Finding a crystal with a set band gap among sheets that contain tellurium

Of 8 sheets that contain tellurium, we looked for one with a band gap of 1.25 eV to within 0.04 eV, calculating the band gap with PBE+D4 in VASP 6.6.1 for one candidate at a time. Each candidate's mean nearest-neighbour distance, taken from earlier calculations, is given in the table.

```
candidate,form,mean nearest-neighbour distance (Å)
GaTe,single layer,2.554
In2TeSe,single layer,2.752
Bi2Te2Se,3 layers,3.054
Bi2Te3,3 layers,3.099
InTe,single layer,2.821
Sb2Te3,2 layers,2.901
Sb2Te2Se,single layer,2.944
Sb2TeSe2,single layer,2.870
```

The choice was guided by earlier results for sheets that contain tellurium: a larger mean nearest-neighbour distance mostly went with a smaller band gap. The first candidate was Bi2Te2Se, with a band gap of 0.39 eV. Too low: the next choice was In2TeSe, whose mean nearest-neighbour distance was smaller at 2.752 Å. The result was 1.15 eV. To bring the value up, we picked GaTe, with a smaller mean nearest-neighbour distance of 2.554 Å, and obtained 1.55 eV. The search ended without a match. Going by the results so far and the rule that guided the search, the wanted crystal should have had a mean nearest-neighbour distance between 2.554 Å and 2.752 Å, but none of the untried candidates fell in that range. The closest result was that of In2TeSe, at 1.15 eV.